### Targeting a given Young's modulus within crystals that contain lanthanum

Calculations with SevenNet-0 in SevenNet were performed for one candidate at a time, to identify which of 11 crystals that contain lanthanum has a Young's modulus of 42 GPa within 6 GPa.

Earlier calculations give the following values of the formation energy for the candidates.

```
candidate,structure,formation energy (eV/atom)
LaYAl2O6,P4/mmm,-3.283
LaNbSe4,C2/c,-1.185
Li3LaAsP,P3m1,-1.020
CaLaAlO4,I4mm,-3.225
La3LuO6,R-3,-3.547
SrLaBi,Imm2,-0.712
LaY4As5,R-3m,-1.555
LiLaGeP2,Pmmm,-0.731
La2CuS4,I4/mmm,-1.569
KLaZrSnO6,I4/mmm,-2.677
La2ZrPbO6,R-3,-2.904
```

The choice of candidates relied on earlier results for crystals that contain lanthanum, in which the Young's modulus is mostly lower where the formation energy is higher. First, KLaZrSnO6 was calculated. The result is 198 GPa. This is above the target, so a crystal with a higher formation energy was chosen next: SrLaBi, whose formation energy is -0.712 eV/atom. It gives 31 GPa. Connecting the last two results by a straight line gives a formation energy of about -0.841 eV/atom for the target. The next candidate, LiLaGeP2 (-0.731 eV/atom), gives 40 GPa. This crystal meets the criterion, and the search stops here.